Among crystals of two elements, a crystal with the wanted mean nearest-neighbour distance

The question for this entry: which of 12 crystals of two elements has a mean nearest-neighbour distance of 2.406 Å, within 0.040 Å? We calculate the mean nearest-neighbour distance with SevenNet-l3i5+D3(BJ) in SevenNet, one candidate at a time.

The table below lists the mean atomic mass of each candidate, which is already known.

| candidate | structure | mean atomic mass (u) |
|---|---|---|
| Nb2O5 | Pbam | 37.97 |
| InTe | R3m | 121.21 |
| HgF2 | fluorite | 79.53 |
| HfSe2 | Pca2_1 | 112.14 |
| GeO2 | P3_221 | 34.88 |
| Ta2O5 | C2/c | 63.13 |
| GeO2 | P6_422 | 34.88 |
| MgTe | zinc blende | 75.95 |
| MgSe | zinc blende | 51.64 |
| CaF2 | Pmc2_1 | 26.02 |
| Sc2O3 | R3m | 27.58 |
| AlP | zinc blende | 28.98 |

To pick candidates we lean on earlier results for crystals of two elements: those with a higher mean atomic mass mostly have a larger mean nearest-neighbour distance.

First up is Ta2O5, with a result of 1.906 Å. That is too low, so next we take a crystal with a higher mean atomic mass: InTe, whose mean atomic mass is 121.21 u. It gives 2.830 Å. Above target, so we go to HgF2, whose mean atomic mass is lower at 79.53 u. Result: 2.429 Å. That is close enough to 2.406 Å, and this crystal is the one we were after.